The aim was to find which of 10 crystals that contain tin has a maximum zone-centre phonon frequency without LO shift of 490.4 cm⁻¹, within 10.0 cm⁻¹. Candidates were calculated one after another using PBE in the unnamed code.

Previous calculations give the volume per atom of all candidates. They are summarised in the table that follows.

\begin{tabular}{lrr}
\hline
candidate & structure & volume per atom (Å³) \\
\hline
TaSn2SbO6 & I4/m & 14.7 \\
SnPb & I-4m2 & 31.0 \\
SrZrSnPbO6 & I-4 & 14.1 \\
Ge3Sn3N8 & R3 & 13.5 \\
Si3Sn & P-4m2 & 23.9 \\
Hf2SnPbO6 & Amm2 & 14.7 \\
Si5Sn & Amm2 & 22.6 \\
Si2SnPb5 & P3m1 & 36.4 \\
BaSrHfSnO6 & Pmmm & 14.4 \\
Si7Sn & R3 & 19.9 \\
\hline
\end{tabular}

Earlier results for crystals that contain tin show that those with a larger volume per atom mostly have a lower maximum zone-centre phonon frequency without LO shift. This trend guides the choice of candidates. The first candidate was BaSrHfSnO6, with a maximum zone-centre phonon frequency without LO shift of 754.9 cm⁻¹. The last result exceeded the target. We therefore moved to a larger volume per atom and calculated Si3Sn (23.9 Å³), obtaining 441.6 cm⁻¹. A linear estimate from the last two results places the target near a volume per atom of 22.4 Å³. The closest remaining candidate is Si5Sn (22.6 Å³), which gave 485.2 cm⁻¹. It is therefore the crystal that was looked for. The search required three runs.